Which of 10 crystals that contain magnesium has a formation energy of -1.5469 eV/atom, within 0.0700 eV/atom? Each candidate is calculated in turn. The calculations use PBEsol in VASP.

For each candidate, the volume per atom is known from previous calculations. The table collects these values.

| candidate | volume per atom (Å³) |
|---|---|
| Mg6WSO12 (R-3) | 10.1 |
| Mg3VN3 (Cmcm) | 11.8 |
| MgZn4SeS4 (R3m) | 20.5 |
| LiMg14Hf (Amm2) | 22.0 |
| LiMgF3 (Cmcm) | 9.8 |
| MgZr2N3Cl (P4/mmm) | 13.5 |
| MgZnCd4Te4Se2 (P3m1) | 30.7 |
| K2MgTiO4 (Pmm2) | 12.6 |
| Mg3Cd5Hg2Se8S2 (Pm) | 27.0 |
| MgZn4O5 (Cm) | 11.8 |

The candidates are crystals that contain magnesium. For such crystals that contain magnesium, earlier results link a larger volume per atom with a higher formation energy in most cases. The choice relies on this link.

MgZn4SeS4 is calculated first. Its formation energy is -0.8898 eV/atom.

The result is above the target. So a crystal with a smaller volume per atom comes next: MgZr2N3Cl, at 13.5 Å³. It yields -1.5488 eV/atom.

This crystal is the one sought. The search ends.